This example searches 13 crystals of space group Pmm2 for a Young's modulus of 155 GPa, within 8 GPa. Using UPET with PET-OMat-S, we calculate the candidates one by one.

The following table shows the mean nearest-neighbour distance of the candidates, as found in earlier calculations.

| candidate | mean nearest-neighbour distance (Å) |
|---|---|
| Fe2Ni5Pt | 2.51 |
| Hg4SeS3 | 2.61 |
| Ag2AuRu | 2.74 |
| ZrVSiGe | 2.59 |
| Si3Sn4C | 2.44 |
| Co3Ni2Ru3 | 2.52 |
| YHfNbAl | 3.01 |
| VNi2Si | 2.43 |
| Ag12Sn3Sb | 2.98 |
| Al5NiCu2 | 2.53 |
| Cd4TeSe2S | 2.66 |
| GaBAsP | 2.16 |
| MnFeNi5Pt | 2.51 |

Among crystals of space group Pmm2, earlier results show a general pattern: where the mean nearest-neighbour distance is larger, the Young's modulus is mostly lower. This helps guide the search. The first candidate is Hg4SeS3, with a Young's modulus of 45 GPa. As the value falls short of the target, a crystal with a smaller mean nearest-neighbour distance is chosen next. This is VNi2Si, at 2.43 Å, and the result is 144 GPa. That is too low, so the next candidate should have a smaller mean nearest-neighbour distance: GaBAsP, at 2.16 Å. It gives 159 GPa. Since the result lies within the tolerance of the target, this is the crystal we were searching for.